## Search for the strain along [100] under uniaxial stress that gives ZrV4N5 (Immm) a target volume per atom

Sought: the strain along [100] under uniaxial stress at which the volume per atom of ZrV4N5 (Immm) reaches 9.501 Å³, within 0.008 Å³. This is answered by calculations with r2SCAN in VASP. Runs are restricted to the settings -1.2, 0, +1.2 and +2.4 %.

A first run at 0 % gives 9.447 Å³. So far the result is too low. It is known that stretching a crystal usually gives it more volume. The next setting was therefore +1.2 %, which gave 9.501 Å³. With this, the target of 9.501 Å³ is matched within the tolerance. The search ends here.